Aim: find among 8 crystals of space group I-4 one whose band gap is 1.831 eV, within 0.200 eV. Candidates are run one by one with r2SCAN in VASP 6.6.1.

From earlier work, the formation energy of each candidate is as follows.

```
candidate    formation energy (eV/atom)
YGa2InN4                         -0.731
ZnAu2SnS4                        -0.323
HfSi2SnO8                        -2.877
ZnGa2S4                          -0.898
Hg5Te4Se                         -0.201
Zn5Te4Se                         -0.615
BeCdSn2P4                        -0.206
BaCaGe2H4O8                      -1.962
```

Earlier results for crystals of space group I-4 show that those with a higher formation energy mostly have a smaller band gap, which guides the choice here. First up is ZnAu2SnS4, which gives 0.000 eV. As the result is below the target, the next candidate should have a lower formation energy. ZnGa2S4, at -0.898 eV/atom, comes out at 2.941 eV. Linear estimate from the last two results: a formation energy of about -0.681 eV/atom. The closest remaining candidate is YGa2InN4, at -0.731 eV/atom, which gives 1.685 eV. This is the crystal we were looking for, so the search stops here.